The aim of this part of the work was to locate the pressure for which the minimum direct gap of WO3 (P6/mmm) equals 1.39 eV within a tolerance of 0.01 eV. The calculations were carried out with PBE in GPAW 26.7.0. Since runs are possible only at 0, 5, 10 and 20 GPa, the answer is restricted to these values.

An initial calculation at 20 GPa yields 1.49 eV. With the first run at the edge of the range giving too high a value, the search could continue in one direction only, and the run at 10 GPa then gave 1.44 eV. A straight line through the last two results reaches the target at about 0.0 GPa. The nearest available setting is 0 GPa, which gives 1.34 eV. Drawing a straight line through the last two points suggests that the target is reached at roughly 5.0 GPa. At the nearest available setting, 5 GPa, the calculation yields 1.40 eV. The result is thus within the tolerance, and the search concluded after four runs in total.